## A search over the share of S replaced by Te for a target shear modulus of PbS (rock salt)

The task is to find the share of S replaced by Te that brings the shear modulus of PbS (rock salt) to 18 GPa, within 1 GPa. Each run is a calculation with PET-OMat-S in UPET. The choice of setting is limited. A run can be made at 0, 25, 50, 75 and 100 % only.

We begin at 0 %. The result is 26 GPa. The value from the first run is too high. That run used the outermost setting, so nothing lies further in that direction. We therefore turn to 25 %, and obtain 24 GPa. The last two runs define a straight line. It meets the target at roughly 100 %. The closest setting available is 100 %, with a result of 18 GPa. This lies within the tolerance of the target, so the search ends.